For SrCaHf2O6 (P4/mmm), we search for the pressure that gives a volume per atom of 12.911 Å³, within 0.030 Å³, using PBEsol as implemented in VASP. We compute this quantity only at 0, 2.5, 5 and 10 GPa.

At 5 GPa, the calculation yields 13.215 Å³. Because pressure lowers the volume per atom and the present value is too high, we choose 10 GPa as the next setting. It gives 12.902 Å³. This result lies within the tolerance, and the search ends.